From a set of 12 crystals that contain germanium, a crystal with an elastic constant C44 of 58 GPa, within 3 GPa, is to be found by successive r2SCAN calculations with the unnamed plane-wave code. For each candidate, the mean nearest-neighbour distance obtained in earlier calculations is summarised in the table below.

| candidate | mean nearest-neighbour distance (Å) |
|---|---|
| ZrHfSiGe (P4/mmm) | 2.7027 |
| Ge3N4 (Fd-3m) | 1.9212 |
| HfTiGe2 (P4/mmm) | 2.6541 |
| Mn3CdGe2 (P6/mmm) | 2.5534 |
| Si5Ge3 (P-43m) | 2.3784 |
| ZnNi2Ge (Heusler) | 2.4838 |
| TiRuGe (P4/nmm) | 2.5858 |
| TiMoGe2 (P4mm) | 2.6686 |
| Mn4GeTe5 (R-3m) | 2.9368 |
| Sc2Al4FeGe2 (I4/mmm) | 2.5592 |
| Fe6Ge2B (P-62m) | 2.2618 |
| InGe (zinc blende) | 2.6613 |

For crystals that contain germanium, it is known from earlier results that the elastic constant C44 is mostly lower where the mean nearest-neighbour distance is larger. This relation is applied when candidates are chosen.

A value of 78 GPa is obtained for Si5Ge3, the first candidate. As the result is too high, ZnNi2Ge is calculated next, its mean nearest-neighbour distance of 2.4838 Å being larger. It yields 85 GPa. The value obtained for ZnNi2Ge does not follow the expected trend, suggesting that factors other than mean nearest-neighbour distance play a role. Further candidates are calculated. A larger mean nearest-neighbour distance is sought next because the value is too high, and TiRuGe, with a mean nearest-neighbour distance of 2.5858 Å, gives 37 GPa. From a straight line through the two most recent results, a mean nearest-neighbour distance of about 2.5412 Å is expected to meet the target. Mn3CdGe2 (2.5534 Å) comes closest among those left and gives 57 GPa. This result is within the tolerance, so this crystal was identified as the one sought.